**Computational search for a given density of states near the Fermi level in films that contain nickel**

From a set of 13 films that contain nickel, a crystal with a density of states near the Fermi level of 1.405 states/eV per atom, within 0.040 states/eV per atom, is to be found by successive LDA calculations with VASP 6.6.1.

For each candidate, the mean nearest-neighbour distance obtained in earlier calculations is summarised in the table below.

| candidate | crystal structure | film | mean nearest-neighbour distance (Å) |
|---|---|---|---|
| CoNiRu2(100) | – | 8 Å, Co at the surface | 2.4950 |
| Co2NiSi6(10-10) | P-3m1 | 9.7 Å | 2.2639 |
| NiIrRu2(110) | – | 8 Å, Ni at the surface | 2.4869 |
| Ni2SiGe(010) | Pmc2_1 | 16.8 Å | 2.2639 |
| Fe2CoNiB2(110) | Fmm2 | 5.3 Å | 2.0192 |
| Fe2Ni3(100) | C2/m | 3.5 Å | 2.3645 |
| NiSi2(111) | fluorite | 12.4 Å | 2.3011 |
| CdNiPt2(010) | C2/m | 8.3 Å | 2.5619 |
| VNi2(001) | Immm | 11.1 Å | 2.4456 |
| NiPt2IrSi4(100) | – | 7 Å, Ni at the surface | 2.2905 |
| MnZn2Ni(110) | P4/mmm | 7.4 Å | 2.4320 |
| AlCoNiAs(010) | Pmc2_1 | 11.4 Å | 2.2892 |
| AlNi2Bi(100) | Pmn2_1 | 3.9 Å | 2.3515 |

Candidates are selected on the basis that, for films that contain nickel, earlier results mostly link a larger mean nearest-neighbour distance with a higher density of states near the Fermi level.

1. A value of 0.913 states/eV per atom is obtained for Fe2CoNiB2(110), the first candidate.
2. A larger mean nearest-neighbour distance is sought next because the value is too low, and Co2NiSi6(10-10), with a mean nearest-neighbour distance of 2.2639 Å, gives 0.423 states/eV per atom.
3. For Co2NiSi6(10-10), the deviation from the target increases rather than decreases, which shows that the mean nearest-neighbour distance is not all that matters. The search proceeds. A larger mean nearest-neighbour distance is sought next because the value is too low, and CdNiPt2(010), with a mean nearest-neighbour distance of 2.5619 Å, gives 1.432 states/eV per atom.

This result is within the tolerance, so this crystal was identified as the one sought.